The aim is to find which of 12 crystals of three elements has an effective hole mass of 0.723 mₑ, within 0.090 mₑ. The effective hole mass is calculated with LDA in the unnamed code, one candidate at a time.

Earlier calculations provide the minimum direct gap for every candidate. These values are collected in the following table.

```
candidate                  minimum direct gap (eV)
Al3AsP2 (P3m1)                                2.40
ScInN2 (P3m1)                                 1.16
LuTaO4 (Pc)                                   3.58
ZrPI (P3m1)                                   1.57
ScAlO3 (R-3c)                                 4.03
CsCaH3 (cubic perovskite)                     2.67
AlB3As4 (P-6m2)                               0.49
BiPS4 (I-4)                                   1.19
AlGa2P3 (P3m1)                                1.43
ZrTiO4 (I-4m2)                                2.55
TaNbO5 (Pmc2_1)                               2.74
InBN2 (P3m1)                                  0.42
```

In earlier results for crystals of three elements, candidates with a larger minimum direct gap have mostly had a larger effective hole mass. This is used here to narrow the choice.

We begin with AlGa2P3, for which the calculation gives 0.301 mₑ. To raise the value toward the target, we move to a larger minimum direct gap with ZrPI, whose minimum direct gap is 1.57 eV. Its result is 0.746 mₑ. Its result matches the target of 0.723 mₑ within the tolerance, so the search stops after two runs with this crystal.